Finding the pressure that gives ZrAl4C4 (P-3m1) a chosen lattice parameter a

Here the lattice parameter a of ZrAl4C4 (P-3m1) should come out at 3.2616 Å, within 0.0040 Å. The unknown is the pressure. We search for it with r2SCAN runs in the unnamed plane-wave code. Only a fixed set of settings is allowed: 0, 4, 8, 12 and 16 GPa.

At 0 GPa, the starting point, the value is 3.3400 Å.
The result so far is too high. Physics gives a guide here: pressure usually shortens the lattice parameters. Following it, we choose 8 GPa and obtain 3.2971 Å.
From the last two runs, a linear estimate gives roughly 14.6 GPa. The closest setting we can use is 16 GPa. There the value is 3.2601 Å.
This meets the target of 3.2616 Å. We stop here.